# Crystals that contain germanium selected by their minimum direct gap

The aim is to find, among 13 crystals that contain germanium, a crystal with a minimum direct gap of 3.913 eV, allowing 0.200 eV. Calculations with LDA in Quantum ESPRESSO are done for one candidate after another. Structural relaxation had been carried out beforehand with r2SCAN, and these structures were used without change.

The table below lists the mean atomic mass of each candidate, which is already known.

```
candidate   structure  mean atomic mass (u)
MgSiGeSnN4         Cm                  37.5
Si3Ge            C2/m                  39.2
SiGe             Ama2                  50.4
GeO2            I-42d                  34.9
CsGeI2Br       P4/mmm                 107.8
HfGe2N4            Pm                  54.3
GeSnTeSe          R3m                  99.5
TiGeO3           Amm2                  33.7
Si3Ge3N8           Pm                  29.6
Si5GeN8            Pm                  23.2
ZrGeO4           R-3m                  38.0
Mg4SiGeO8        P3m1                  23.3
Hg2GeSe4          I-4                 112.8
```

Among crystals that contain germanium, a higher mean atomic mass has mostly gone together with a smaller minimum direct gap in earlier results, and the search makes use of this.

We begin with SiGe, for which the calculation gives 0.343 eV. That falls short of the target, which points to a lower mean atomic mass. The next candidate is Mg4SiGeO8 (23.3 u), and it yields 3.975 eV. The search thus ends with this crystal, which matches the target of 3.913 eV within the tolerance. In total it took two runs.